Calculations with PBE+D3(BJ) in CP2K 2026.2 were used to establish the strain along [0001] under uniaxial stress at which Al3AsP2 (P3m1) attained a transverse strain of 0.10 %, with a tolerance of 0.02 %. The grid of settings comprised -1, -0.5, +0.5 and +1 % only.

The first run, at -1 %, gave 0.21 %. The run so far had given a value that was too high. The next setting, -0.5 %, was taken on the side indicated because a crystal that is stretched in one direction usually shrinks across it. It yielded 0.10 %. The result met the target of 0.10 % within the tolerance, so no further runs were made.